**Finding the biaxial strain in the (010) plane that gives MgZn2CdS4 (Amm2) a target volume per atom**

We search for the biaxial strain in the (010) plane that brings the volume per atom of MgZn2CdS4 (Amm2) to 21.83 Å³ ± 0.06 Å³. All runs use PBEsol in VASP 6.6.1. Calculations can be done at 0, +1.2, +2.4 and +3.6 % only.

We start at 0 %. The result is 21.36 Å³. The value so far is too low. Since stretching a crystal usually gives it more volume, the next setting is +2.4 %. It gives 21.96 Å³. Between 0 % and +2.4 % the result crosses the target. At +1.2 % it is 21.65 Å³. Between +1.2 % and +2.4 % there is no further setting to try. Their results enclose 21.83 Å³, yet neither is within the tolerance. The closer one is +2.4 %, at 21.96 Å³. A linear estimate places the target near +1.9 %.